Question: at what strain along [0001] under uniaxial stress does the mean nearest-neighbour distance of Al5NiCuPt2 (P3m1) reach 2.4594 Å, within 0.0005 Å? I answered this with PBEsol calculations in VASP 6.6.1. There are no runs outside -1.5, -0.75, 0, +0.75 and +1.5 %, so intermediate settings cannot be checked.

The initial calculation at 0 % gives 2.4616 Å.

The last value is too high, and stretching a crystal usually moves its atoms apart. The next setting is therefore -1.5 %, with a result of 2.4578 Å.

Fitting a line through the last two results puts the target near -0.87 %. I ran the nearest setting, -0.75 %: 2.4593 Å.

That is within the tolerance of the target, so the search stops here after three runs.

Below is the complete record of runs, in chronological order.

```
strain (%)  mean nearest-neighbour distance (Å)
0                                        2.4616
-1.5                                     2.4578
-0.75                                    2.4593
```